# Sifting through crystals of space group R3m in pursuit of a given minimum optical phonon frequency

Among 15 crystals of space group R3m, is there one whose minimum optical phonon frequency comes to 16.35 cm⁻¹, within 4.00 cm⁻¹? The minimum optical phonon frequency of each candidate is worked out in turn, using PET-OMat-S in UPET.

Previous calculations supply the bulk modulus of all the candidates, gathered in the table below.

```
candidate    bulk modulus (GPa)
Ga4Sb2PN                   56.2
Hf2Nb2RuN5                258.1
Al3In2As5                  58.0
Cd6HgTe7                   33.9
ZrHfNi2Sn2                120.9
Al2In3P4N                  74.3
Li4CuAuSb2                 53.6
GaIn3Sb2As2                42.7
AlB4P4N                   154.6
AlNiCu3                   140.8
Mg5Hg2TeS6                 49.1
Y2Ni2BiSb                  83.0
SrMgTeSe                   42.4
Ga3InBAs5                  62.3
TaAlSiC                   160.5
```

The choice is guided by what earlier results show for crystals of space group R3m: those with a higher bulk modulus mostly also have a higher minimum optical phonon frequency.

1. First up is Hf2Nb2RuN5: its minimum optical phonon frequency comes out at 67.75 cm⁻¹.
2. Since the value is above the target, a crystal with a lower bulk modulus comes next. TaAlSiC, whose bulk modulus is 160.5 GPa, yields 154.22 cm⁻¹.
3. Contrary to the rule of thumb, TaAlSiC takes us further from the target, a reminder that the bulk modulus is not the whole story. We carry on. To bring the value down, the next choice has a lower bulk modulus: Cd6HgTe7, at 33.9 GPa, giving 14.61 cm⁻¹.

This is the crystal being sought, so the search ends here.